For In4Te2SeS (Fmm2), which pressure gives a lattice parameter b of 11.065 Å? A result within 0.030 Å counts. We find out with PBEsol in Quantum ESPRESSO 7.5. Only a fixed set of settings can be run: 0, 1, 2 and 4 GPa.

Our first setting is 0 GPa. It gives 11.402 Å. With the value too high, we look to what we know: pressure usually shortens the lattice parameters. This points to 1 GPa, which gives 11.221 Å.

A straight line through the last two runs reaches the target at about 1.9 GPa. The nearest available setting is 2 GPa. It gives 11.083 Å. This is close enough to the target of 11.065 Å, and we stop after three runs.